**Searching among crystals with the zinc-blende structure for a chosen linear thermal expansion coefficient at 300 K**

Here the search runs over 9 crystals with the zinc-blende structure: the aim is a linear thermal expansion coefficient at 300 K of 1.68 ×10⁻⁶/K, within 0.20 ×10⁻⁶/K, and each candidate is calculated on its own with PET-OMAD-S in UPET 0.3.1. For each candidate, the bulk modulus has already been calculated. Those values are as follows.

```
candidate	bulk modulus (GPa)
BN	363.7
MgO	118.3
BeS	92.6
BaO	50.0
MgSe	44.2
MgS	55.8
InN	130.5
GeC	177.3
TaC	235.7
```

Among crystals with the zinc-blende structure, a higher bulk modulus has usually gone together with a smaller linear thermal expansion coefficient at 300 K. That pattern steers the search.

The search opens with MgO, and the result is 5.34 ×10⁻⁶/K.

That is too high, so the next candidate should have a higher bulk modulus: TaC, with 235.7 GPa. It gives 1.70 ×10⁻⁶/K.

With that result, the search has found its crystal, after two runs.